At which biaxial strain in the (11-20) plane does the band gap of WO3 (P6/mmm) come to 0.871 eV, to within 0.006 eV? Calculations with r2SCAN+rVV10 in VASP are used to find out. The crystal structures had been relaxed with HSE06 before these calculations. Runs are limited to -2.4, -1.2, 0, +1.2 and +2.4 %.

A first calculation at +2.4 % yields 0.732 eV. The first run used a setting at one end of the range, and its result was too low. Only settings on one side of it remain, so +1.2 % is run next. It gives 0.789 eV. A straight line through the last two runs reaches the target at about −0.5 %. The nearest available setting is 0 %, which gives 0.846 eV.

The target has not yet been reached in this direction, and −2.4 % is tried next. The result is 0.883 eV. A straight line through the last two points meets the target at about −1.6 %, so the next run is at −1.2 %, the nearest available setting. It gives 0.869 eV. This meets the target of 0.871 eV within the tolerance, and the search stops here.